At which pressure does the mean nearest-neighbour distance of Sb (R-3m) reach 2.9343 Å, within 0.0020 Å? Calculations with PBE in SIESTA are used to answer this question. Calculations are available only at the following settings: 0, 2, 4, 6 and 8 GPa.

At 0 GPa, the starting point, the calculation returns 2.9716 Å. It is well established that pressure usually brings the atoms closer together. As the current result was too high, the setting 2 GPa was the sensible next choice, and it returned 2.9580 Å. A straight line through the last two runs reaches the target at about 5.5 GPa. The nearest available setting is 6 GPa, which gives 2.9354 Å. The result falls within the tolerance, which concludes the search.